Screening crystals of three elements for a target volume per atom

Here we search for a volume per atom of 25.09 Å³, within 0.40 Å³, among 11 crystals of three elements. Candidates are calculated one at a time with SevenNet-0 in SevenNet 0.13.0.

Before starting, here is the mean atomic mass of every candidate:

```
candidate	mean atomic mass (u)
Ni3TeO6 (R3)	40.0
ScTaC2 (Pmmn)	62.5
MgGe2O5 (P-1)	31.2
Ni3PdGe4 (Pm)	71.6
TiSi2O6 (C2)	22.2
NbSiC2 (P-4m2)	36.3
ZrHf3O8 (Immm)	62.9
BaHfO2 (R3m)	87.0
CrAgO2 (C2/m)	48.0
CuAuO2 (R-3m)	73.1
TaTeS (F-43m)	113.5
```

Among crystals of three elements, earlier results show the volume per atom mostly rising with the mean atomic mass: a higher mean atomic mass usually means a larger volume per atom. This guides the search.

First we calculate Ni3PdGe4 and obtain 14.38 Å³. The result is below the target. We therefore pick a crystal with a higher mean atomic mass, BaHfO2 (87.0 u), and get 20.51 Å³. The value is too low, so we choose TaTeS, which has a higher mean atomic mass of 113.5 u. The calculation gives 24.81 Å³. That is close enough to the target of 25.09 Å³, so the search ends with this crystal after three runs.